This section records a search for the pressure that brings the volume per atom of BaAl4 (I4/mmm) to 22.090 Å³, with a tolerance of 0.070 Å³. All runs use PBE+D3(BJ) in CP2K 2026.2. Calculations are available only at the following settings: 0, 1, 2 and 4 GPa.

A first calculation at 4 GPa gives 21.480 Å³. The next run uses 2 GPa and gives 22.134 Å³. This choice follows from the value so far being too low, since pressure lowers the volume per atom. This value is acceptable, being within the tolerance, and the search concludes with two runs in all. An interpolation between the runs places exactly 22.090 Å³ at about 2.13 GPa.